# Matching a wanted change in volume per atom among lead-doped crystals

We look among 12 lead-doped crystals for a change in volume per atom of 5.53 %, within 0.20 %. The change in volume per atom is computed for a single candidate at a time, using CHGNet 0.3.0 in the chgnet package. Earlier calculations give the distance to the site's neighbours of each candidate. The table lists them.

```
candidate,crystal structure,defect,mean distance to neighbours (Å)
AlFeBi2O6,R3,"Pb-doped, cell of 40 atoms",2.53
ScInN2,P3m1,"Pb-doped, cell of 36 atoms",2.57
Cu2ZnSnSe4,I-4,"Pb-doped, cell of 32 atoms",2.79
Na6S2ClO8F,Fm-3m,"Pb-doped, cell of 36 atoms",2.53
AlInO3,R3c,"Pb-doped, cell of 40 atoms",2.23
Ca4Te3Se,Pm-3m,"Pb-doped, cell of 32 atoms",3.24
ZnO,zinc blende,"Pb-doped, cell of 32 atoms",2.38
Li3Al2GaO6,C2/m,"Pb-doped, cell of 36 atoms",2.27
CuAuO,Cmme,"Pb-doped, cell of 24 atoms",2.44
GaIn2As2P,P3m1,"Pb-doped, cell of 24 atoms",2.80
Li2NbSbO6,R3,"Pb-doped, cell of 40 atoms",2.54
ScGaIn2O6,R3,"Pb-doped, cell of 40 atoms",2.30
```

For lead-doped crystals, earlier results point one way. When the distance to the site's neighbours is larger, the change in volume per atom is mostly smaller. That helps decide which candidate to try. For Pb-doped AlFeBi2O6, the first candidate, the change in volume per atom is 0.06 %. That falls short. Next is Pb-doped AlInO3, whose distance to the site's neighbours is smaller at 2.23 Å. The calculation yields 5.52 %. This crystal is the one that was sought, and the search stops.